### Finding a target transverse speed of sound among crystals of space group P-3m1 that contain platinum

Search among 9 crystals of space group P-3m1 that contain platinum for a transverse speed of sound of 1.88 km/s, within 0.04 km/s. Each transverse speed of sound is calculated separately, with EAM in LAMMPS 22 Jul 2025. We start from known values. Earlier calculations give the following mean nearest-neighbour distance for the candidates:

\begin{tabular}{lr}
\hline
candidate & mean nearest-neighbour distance (Å) \\
\hline
Fe8Ni3Pt & 2.53 \\
Fe2Ni9Pt & 2.47 \\
Ag5Pt & 2.82 \\
Fe2Co3Pt & 2.42 \\
AlCu2Pt & 2.62 \\
Cu5Pt & 2.55 \\
Co2Ni9Pt & 2.48 \\
Fe3Co2Pt & 2.44 \\
Co3Pt2 & 2.53 \\
\hline
\end{tabular}

In crystals of space group P-3m1 that contain platinum, the transverse speed of sound is mostly lower where the mean nearest-neighbour distance is larger. Earlier results show this, and we use it to choose. First candidate: Fe8Ni3Pt, giving 2.01 km/s. Too high. Next comes a crystal with a larger mean nearest-neighbour distance, Cu5Pt (2.55 Å). Result: 1.88 km/s. The result is within the tolerance. The search ends with this crystal.